Finding the biaxial strain in the (001) plane that gives TaNb2C3 (Immm) the wanted mean nearest-neighbour distance

I am looking for the biaxial strain in the (001) plane at which the mean nearest-neighbour distance of TaNb2C3 (Immm) comes to 2.240 Å (within 0.001 Å), using PBE in VASP. My runs are restricted to 0, +0.5, +1 and +1.5 %.

I started at 0 %, which gives 2.233 Å. The value so far was too low. Since stretching a crystal usually moves its atoms apart, I moved to +1 %, on the side this points to, and obtained 2.244 Å.

On a linear estimate through the last two runs, the target lies at about +0.64 %. I used +0.5 %, the nearest available, and obtained 2.240 Å. That is close enough to the target of 2.240 Å, and the search ends here.